## The band gap of crystals that contain germanium: a targeted search

The target is a band gap of 5.6 eV, within 0.2 eV, among 13 crystals that contain germanium. The band gap is obtained for one candidate at a time from GLLB-SC calculations in GPAW 26.7.0. All values refer to crystal structures that had been relaxed with r2SCAN in an earlier step.

Prior to the search, the mean atomic mass of each candidate is known. These values are given below.

| candidate | structure | mean atomic mass (u) |
|---|---|---|
| Si7Ge | I-42m | 33.65 |
| SiGe | P2_1 | 50.36 |
| Si10GeSn | Cm | 39.35 |
| Si3Ge3N8 | P31c | 29.59 |
| MgGeO2 | Pnma | 32.23 |
| Zr2SiGeO8 | P2/m | 34.26 |
| HfGe2N4 | spinel | 54.25 |
| SiGe5N8 | R-3m | 35.95 |
| SiGe2 | I-4m2 | 57.78 |
| GeSnTe2 | Fd-3m | 111.63 |
| ZnGeP2 | I-42d | 49.99 |
| SiGeO4 | Cmmm | 27.45 |
| Ge2SiN4 | Cc | 32.77 |

Among crystals that contain germanium, a higher mean atomic mass has mostly gone with a smaller band gap in earlier results, and the search makes use of this.

1. The first crystal calculated is MgGeO2, with the result 2.3 eV.
2. This is too low, so a crystal with a lower mean atomic mass is taken next: SiGeO4, whose mean atomic mass is 27.45 u. It gives 5.5 eV.

The result matches the target of 5.6 eV, so this is the crystal that was looked for.